Determination of the biaxial strain in the (100) plane yielding a specified mean nearest-neighbour distance for MoO3 (Cmcm)

For MoO3 (Cmcm), the biaxial strain in the (100) plane that brings the mean nearest-neighbour distance to 1.799 Å within 0.001 Å was sought through calculations with LDA in SIESTA. Runs are restricted to the settings -1.6, -0.8, 0, +0.8 and +1.6 %.

A first run was made at 0 % and gave 1.797 Å. The result up to this point was too low. This, together with the fact that stretching a crystal usually moves its atoms apart, led to +1.6 % being calculated next, and 1.801 Å was obtained.

According to a straight line through the two latest results, the target lies at about +0.80 %. At +0.8 %, the nearest possible setting, 1.799 Å was obtained. The target of 1.799 Å was thus met within the tolerance, and no further runs were made.